**Finding a crystal with a wanted minimum direct gap among crystals that contain tantalum**

We are looking for a crystal among 10 crystals that contain tantalum whose minimum direct gap is 3.683 eV, to within 0.090 eV. Each candidate is calculated with PBEsol in VASP 6.6.1, one after the other. We start from the formation energy of each candidate, which earlier calculations provide:

```
candidate         structure  formation energy (eV/atom)
YScTa2O8                 P2                       -3.31
NaLiTa2S6              Amm2                       -0.85
Li2Ta2CdO7           I4/mmm                       -2.41
TaSbN2O                Fmmm                       -0.88
Y3Sc3Ta2O14              C2                       -3.44
TaIrSn         half-Heusler                       -0.53
Li16Ta2As8O             R-3                       -0.76
Ba2TaBiO6               R-3                       -2.63
Na3Ta2NbB2O12          Amm2                       -2.60
TaBiO4                 C2/c                       -2.30
```

Earlier results for crystals that contain tantalum show that those with a higher formation energy mostly have a smaller minimum direct gap. We use this to guide the choice of candidates. The search begins with TaIrSn, with a minimum direct gap of 1.549 eV. The result is below the target, which points to a crystal with a lower formation energy. Next is Ba2TaBiO6 (-2.63 eV/atom), giving 2.479 eV. That is too low, so the next candidate should have a lower formation energy. We chose Y3Sc3Ta2O14, whose formation energy is -3.44 eV/atom, and it gives 3.648 eV. The result lies close enough to 3.683 eV, which makes this crystal the one we wanted. The search ended after three runs.